## Target longitudinal speed of sound within crystals that contain nickel: candidate search

Sought is the crystal among 8 crystals that contain nickel with a longitudinal speed of sound of 4.892 km/s, within 0.090 km/s. The longitudinal speed of sound is calculated one candidate at a time with EAM in LAMMPS. From previous calculations, the mean nearest-neighbour distance is available for each candidate. These values are given below.

| candidate | mean nearest-neighbour distance (Å) |
|---|---|
| NiAgPt2 (R-3m) | 2.593 |
| Al8Co3Ni (Pm-3m) | 2.434 |
| FeCoNi4Pt6 (I4/mmm) | 2.593 |
| CoNi2 (CdI2 type) | 2.443 |
| CoNiCu2 (P3m1) | 2.513 |
| AlCoNi (P3m1) | 2.480 |
| Fe2Ni2PdPt3 (Pmmm) | 2.597 |
| NiCu9Pt2 (Cmmm) | 2.523 |

For crystals that contain nickel, earlier calculations indicate that the longitudinal speed of sound is mostly lower where the mean nearest-neighbour distance is larger. Candidates are selected with this in mind. The search starts with FeCoNi4Pt6, for which 4.206 km/s is obtained. Since the value is too low, NiCu9Pt2 is calculated next for its smaller mean nearest-neighbour distance of 2.523 Å. The result is 4.366 km/s. The result is too low. CoNiCu2, whose mean nearest-neighbour distance is smaller at 2.513 Å, follows and gives 5.009 km/s. No crystal meeting the target of 4.892 km/s was found. The results and the search rule place the required mean nearest-neighbour distance in the interval from 2.513 Å to 2.523 Å, and this interval is not reached by any candidate not yet computed. The result closest to it was that of CoNiCu2, with 5.009 km/s.